The density of Cu (fcc) should come to 9.6 g/cm³ (tolerance 0.2 g/cm³). The share of Cu replaced by Ru is varied, and each setting is calculated with PET-OMat-S in UPET. The available settings are 0, 25, 50, 75 and 100 %, and no others can be run.

Starting at 50 %, the calculation gives 10.5 g/cm³.

Too high so far, and one run does not show which way to go. A second run at 0 % gives 9.0 g/cm³.

The last two runs, joined by a straight line, put the target near 20 %. Next is 25 %, the nearest available, with 9.7 g/cm³.

This meets the target of 9.6 g/cm³. Search ends.

For reference, here is the full list of runs so far, oldest first.

```
share replaced (%)  density (g/cm³)
50                             10.5
0                               9.0
25                              9.7
```